We looked for the strain along [0001] under uniaxial stress that brings the density of Mo2Se3S (P3m1) to 6.552 g/cm³, with a tolerance of 0.010 g/cm³, using LDA in CP2K. The runs were limited to 0, +1.2, +2.4 and +3.6 %, so no other settings were available to us.

The run at 0 % comes out at 6.732 g/cm³.

Our current value is too high. From physics we expect that stretching a crystal usually lowers its density. Following that, we chose +2.4 %, and it gave 6.585 g/cm³.

We moved in the right direction, just not far enough. Going on to +3.6 % gives 6.513 g/cm³.

The target of 6.552 g/cm³ lies between the results for +2.4 % and +3.6 %, which are neighbouring settings, but neither result is within the tolerance. The closest one is +2.4 % with 6.585 g/cm³. A straight line between the two results would reach the target at about +3.0 %.